In this example we had 9 crystals of space group I-4m2 that contain carbon and wanted to find one with an estimated Vickers hardness of 9 GPa, within 1 GPa. We calculated the estimated Vickers hardness with PET-OMAD-S in UPET 0.3.1, one candidate at a time. Before starting, we collected the mean nearest-neighbour distance of every candidate from earlier calculations, as shown in the following table.

```
candidate,mean nearest-neighbour distance (Å)
Si4SnC5,1.92
Si2Ge2SnC,2.24
Ge5C,2.26
Si2GeSnC2,2.06
Si5Ge3C2,2.16
Ge4SnC,2.31
Si5C,2.16
GeSn3C2,2.28
Si3GeC2,1.99
```

Among crystals of space group I-4m2 that contain carbon, a larger mean nearest-neighbour distance had mostly gone together with a lower estimated Vickers hardness in earlier results. This pattern helped us decide which candidate to try. Our first calculation was for Si2Ge2SnC, which gave 5 GPa. The result was below the target. We therefore picked Si5Ge3C2, with a smaller mean nearest-neighbour distance of 2.16 Å, and got 9 GPa. Its result fell within the tolerance of the target, and we ended the search after two runs.